A target band gap among crystals of space group R3m that contain selenium

Target: a band gap of 2.3 eV, within 0.1 eV, among 10 crystals of space group R3m that contain selenium. Candidates are computed in turn with PBE0@PBE in GPAW. The structures were relaxed beforehand with PBEsol, a different method. Each candidate's mean atomic mass is known beforehand and listed below.

```
candidate,mean atomic mass (u)
MgZn4Se5,68.1
MgZnTeSe,74.1
Cd8TeSe4S3,89.9
Zn4CdSe5,76.9
ZnCdSe2,83.9
BeCdSeS,58.1
Cd8Te3Se4S,101.9
MgZnSe2,61.9
ZnHgSeS,94.3
ZnBeTeSe,70.2
```

Earlier results for crystals of space group R3m that contain selenium show that a higher mean atomic mass mostly goes with a smaller band gap, which guides the choice.

The first candidate, BeCdSeS, gives 3.6 eV. To come down, the next choice is ZnCdSe2, whose mean atomic mass of 83.9 u is higher. It gives 2.3 eV. This crystal fits the target, so the search stops here.